**Adjustment of biaxial strain in the (0001) plane to reach a target density in MoN (P6_3mc)**

The aim is to determine at which biaxial strain in the (0001) plane the density of MoN (P6_3mc) reaches 8.930 g/cm³, within 0.030 g/cm³. This is addressed with calculations at the PBE level in Quantum ESPRESSO. Calculations are available only at -2, -1, 0, +1 and +2 %.

The search begins at -1 %, where the result is 9.165 g/cm³.

Because stretching a crystal usually lowers its density, a value that is too high points to 0 % as the next setting. This run gives 9.036 g/cm³.

A linear estimate from the last two runs places the target at about +0.8 %. The run is made at +1 %, the nearest available setting, and gives 8.910 g/cm³.

This result, 8.910 g/cm³ at +1 %, lies within the tolerance, and the search is concluded after three runs.